Selection among crystals of the Cu3Au type by density of states near the Fermi level

The search covers 11 crystals of the Cu3Au type. Its aim is a density of states near the Fermi level of 0.668 states/eV per atom, within 0.030 states/eV per atom. Each step is one calculation with LDA in GPAW. Each candidate has a mean nearest-neighbour distance from earlier calculations. These values are collected in the table.

| candidate | mean nearest-neighbour distance (Å) |
|---|---|
| ScAl3 | 2.85 |
| Al3Ag | 2.83 |
| AlCu3 | 2.54 |
| NiMo3 | 2.68 |
| ScPt3 | 2.77 |
| Ni3Sn | 2.57 |
| MnNi3 | 2.44 |
| TaHg3 | 2.99 |
| MnPd3 | 2.69 |
| Ag3Sn | 2.91 |
| TiPd3 | 2.71 |

Earlier results for crystals of the Cu3Au type show a trend. Those with a larger mean nearest-neighbour distance mostly have a lower density of states near the Fermi level. This guides the choice of candidate.

1. For Ag3Sn, the first candidate, the density of states near the Fermi level is 0.285 states/eV per atom.
2. A result that is too low calls for a smaller mean nearest-neighbour distance. The candidate TiPd3 has 2.71 Å. It yields 0.542 states/eV per atom.
3. The linear estimate from the last two results is a mean nearest-neighbour distance of roughly 2.61 Å. Ni3Sn, with 2.57 Å, is the closest of those left, and its result is 0.654 states/eV per atom.

This crystal meets the target of 0.668 states/eV per atom. The search ends here.